**Films with (100) faces: identification of a crystal with a specified ionisation energy**

Which of 10 films with (100) faces has an ionisation energy of 5.347 eV, within 0.100 eV? The ionisation energy is calculated with LDA in Quantum ESPRESSO, one candidate at a time. The table below lists the band gap for each candidate, as obtained in earlier calculations.

| candidate | crystal structure | film | band gap (eV) |
|---|---|---|---|
| LiAgS(100) | Cmcm | 6.8 Å | 1.958 |
| SiO2(100) | P4_12_12 | 4.9 Å | 5.820 |
| SnO2(100) | I4_1/amd | 4.0 Å | 1.841 |
| YSc5N6(100) | C2/m | 9.6 Å | 0.231 |
| TiO2(100) | C2/m | 5.8 Å | 3.358 |
| RbGaBrF3(100) | – | 7 Å, Br at the surface | 4.044 |
| In3SbAsP(100) | Imm2 | 8.6 Å | 0.586 |
| Sc3Ga2N5(100) | C2/m | 13.9 Å | 0.968 |
| KAuCl4(100) | I4/mcm | 7.1 Å | 1.604 |
| AlGaO3(100) | C2/m | 11.5 Å | 3.265 |

In earlier results for films with (100) faces, the ionisation energy is mostly higher where the band gap is larger. This was taken as a guide for the search among films with (100) faces.

1. SnO2(100) is calculated first: 7.646 eV.
2. Too high. Next is YSc5N6(100), whose band gap is smaller (0.231 eV). Result: 3.627 eV.
3. By the linear estimate, the band gap should be about 0.920 eV. Nearest among the remaining crystals: Sc3Ga2N5(100), 0.968 eV, giving 5.044 eV.
4. From a straight line through the latest two points, a band gap of about 1.126 eV is expected. KAuCl4(100) (1.604 eV) is calculated next: 7.105 eV.

End of search, target 5.347 eV. The band gap of the wanted crystal is placed between 0.968 eV and 1.604 eV by the results so far and by the guiding rule. None of the remaining candidates has a band gap in this interval. Of the crystals computed, Sc3Ga2N5(100) came closest, with 5.044 eV.